**The mean nearest-neighbour distance across crystals of two elements: finding a match**

Here the question is which crystal among 8 crystals of two elements reaches a mean nearest-neighbour distance of 2.2693 Å, within 0.0200 Å. We calculate the mean nearest-neighbour distance candidate by candidate with PBE in GPAW.

The following table shows the known mean atomic mass of all candidates.

```
candidate  structure  mean atomic mass (u)
AgPt            P3m1                151.48
Pd2Pt         I4/mmm                135.97
FeB4            Pnnm                 19.82
Pd2Pt      CdI2 type                135.97
CaF2          rutile                 26.02
Li3Ge2        P4/mbm                 33.22
Pd2Rh      CdI2 type                105.25
Ta3Te4        P6_3/m                150.46
```

Earlier results for crystals of two elements show that those with a higher mean atomic mass mostly have a larger mean nearest-neighbour distance, and we use this to guide the choice of candidates.

We begin the search with Ta3Te4, obtaining a mean nearest-neighbour distance of 2.8170 Å. Since we are above the target, the next candidate should have a lower mean atomic mass. We choose Li3Ge2, whose mean atomic mass is 33.22 u, and get 2.6328 Å. The result lies above the target. Following the rule of thumb, we pick a crystal whose mean atomic mass is lower, namely FeB4 (19.82 u), and obtain 1.7656 Å. A straight line through the last two results puts the target at a mean atomic mass of about 27.60 u. Nearest remaining: CaF2 (26.02 u), which gives 2.2775 Å. That makes this crystal the one sought, and no further candidates need to be checked.